The Fermi velocity of CoNiPd2 (P4/mmm) as a function of biaxial strain in the (110) plane

This section reports on a search for the biaxial strain in the (110) plane at which CoNiPd2 (P4/mmm) attains a Fermi velocity of 2.29 ×10⁵ m/s, with a tolerance of 0.01 ×10⁵ m/s. All runs use PBE in GPAW 26.7.0. It should be noted that results can be obtained only at -1.5, 0, +1.5 and +3 %.

The initial run was made at 0 % and produced 2.21 ×10⁵ m/s.

The result lies below the target. Since one run alone does not indicate the direction of change, a further calculation was performed at +3 %. It gave 2.13 ×10⁵ m/s.

The last step went in the wrong direction, so the next run was made on the other side, at -1.5 %. It gave 2.29 ×10⁵ m/s.

This lies within the tolerance of the target, and the search is concluded after three runs.